We search 11 gallium-doped crystals for a substitution energy of 1.42 eV, within 0.10 eV, using PBEsol calculations in VASP 6.6.1, one candidate after another. For each candidate, the change in volume per atom was obtained in earlier calculations. The values are collected here.

\begin{tabular}{lrrr}
\hline
candidate & crystal structure & defect & change in volume (\%) \\
\hline
MgCdS2 & R-3m & Ga-doped, cell of 28 atoms & -0.731 \\
TiN & rock salt & Ga-doped, cell of 32 atoms & 0.269 \\
ScNi2Sb & Heusler & Ga-doped, cell of 32 atoms & -1.146 \\
Si9GeC2 & Pm & Ga-doped, cell of 24 atoms & 0.679 \\
InAgSe2 & R-3m & Ga-doped, cell of 28 atoms & -1.273 \\
Al2SbAs & C222 & Ga-doped, cell of 24 atoms & -0.126 \\
Si4GeSnN8 & Pm & Ga-doped, cell of 28 atoms & 2.271 \\
Na2MgC2O6 & R-3 & Ga-doped, cell of 44 atoms & 3.914 \\
ReTeS & F-43m & Ga-doped, cell of 24 atoms & 3.835 \\
ZnCdSnO4 & Imma & Ga-doped, cell of 28 atoms & -2.220 \\
Zn2CdSe3 & P3m1 & Ga-doped, cell of 24 atoms & 1.869 \\
\hline
\end{tabular}

Earlier results for gallium-doped crystals show that those with a larger change in volume per atom mostly have a higher substitution energy, and this guides the choice.

As a first candidate, Ga-doped Al2SbAs gives 0.14 eV.

Too low. A larger change in volume per atom is needed, so Ga-doped Zn2CdSe3 (1.869 %) is next, giving 1.03 eV.

Taking a straight line through the last two points, the target falls at a change in volume per atom of about 2.743 %. Nearest among the rest is Ga-doped Si4GeSnN8 at 2.271 %, giving 3.70 eV.

Here the search comes to an end without finding a suitable crystal. Based on the results and on the rule used to choose candidates, a change in volume per atom between 1.869 % and 2.271 % would be needed, but none of the untried candidates has one. For reference, the closest result was for Ga-doped Zn2CdSe3, at 1.03 eV.